This search determines the thickness of a film with (100) faces that brings the density of states near the Fermi level of HfTiN (Cmmm) to 0.78 states/eV per atom (tolerance 0.01 states/eV per atom). Each run is a PBEsol calculation in VASP 6.6.1. Runs are available only at 3.5, 7, 10.4 and 13.9 Å.

At 7 Å, the starting point, the result is 0.71 states/eV per atom. Below target. A second point at 10.4 Å is needed to see the direction and gives 0.66 states/eV per atom.

Reversing direction, the run at 3.5 Å gives 0.77 states/eV per atom. This meets the target of 0.78 states/eV per atom within the allowed deviation. No further runs are needed.